A search by maximum zone-centre phonon frequency without LO shift among crystals of space group Cm

Search among 12 crystals of space group Cm for a maximum zone-centre phonon frequency without LO shift of 510 cm⁻¹, within 30 cm⁻¹. Each maximum zone-centre phonon frequency without LO shift is calculated separately, with PBEsol in the unnamed plane-wave code.

The table lists the volume per atom of each candidate. The values come from earlier calculations.

| candidate | volume per atom (Å³) |
|---|---|
| ZnGaCuSe3 | 21.79 |
| SnC7 | 10.31 |
| AlB5As2P4 | 13.55 |
| ZnGaAgSe3 | 23.67 |
| Ga5AsP4 | 20.59 |
| AlIn4Sb2P3 | 27.53 |
| Sc2TiSnO7 | 13.66 |
| HfSnO4 | 14.32 |
| ZnGaAuSe3 | 23.56 |
| ScAl2InO6 | 10.62 |
| Si7Ge | 20.34 |
| In7AsP6 | 25.77 |

The choice rests on earlier results for crystals of space group Cm. In these, the maximum zone-centre phonon frequency without LO shift mostly falls as the volume per atom rises.

For AlB5As2P4, the first candidate, the calculation gives 787 cm⁻¹.

The result is above the target. So the next pick is Si7Ge, with a larger volume per atom of 20.34 Å³. It gives 501 cm⁻¹.

The result is within the tolerance. The search ends with this crystal.